The question is which of 13 crystals that contain sulfur has an effective electron mass of 0.111 mₑ, within 0.020 mₑ. Candidates were calculated one after another with HSE06 using VASP. The following table gives the minimum direct gap of the candidates, taken from earlier calculations.

| candidate | minimum direct gap (eV) |
|---|---|
| Ga2Au2TeS3 (C2) | 1.62 |
| ScInS2 (R-3m) | 2.19 |
| ScInS2 (P6_3/mmc) | 2.22 |
| HfS2 (P4_2/nmc) | 1.56 |
| Ba2HfSe2S2 (I4/mmm) | 1.42 |
| Li2Ga2TeS3 (C2) | 3.53 |
| InAuS2 (R-3m) | 2.14 |
| ScCuS2 (R-3m) | 3.23 |
| NaGaS2 (I-42d) | 3.84 |
| SiS2 (I-42d) | 4.42 |
| Mg2GaAgS4 (I-42m) | 3.35 |
| ScRhS (half-Heusler) | 0.35 |
| CuCSN (P6_3mc) | 3.56 |

In the search, use was made of the tendency, seen in earlier results for crystals that contain sulfur, of a larger minimum direct gap to go mostly with a larger effective electron mass.

A value of 0.167 mₑ was obtained for the first candidate, Ga2Au2TeS3.

Too high a result led to the choice of a crystal with a smaller minimum direct gap, namely Ba2HfSe2S2 (1.42 eV), which yielded 0.269 mₑ.

For Ba2HfSe2S2, the value departed from the target, showing that the minimum direct gap is not all that matters. The search went on. As the value exceeded the target, ScRhS, whose minimum direct gap is smaller at 0.35 eV, was calculated next and gave 0.114 mₑ.

The search was accordingly concluded, this crystal being the one that was looked for.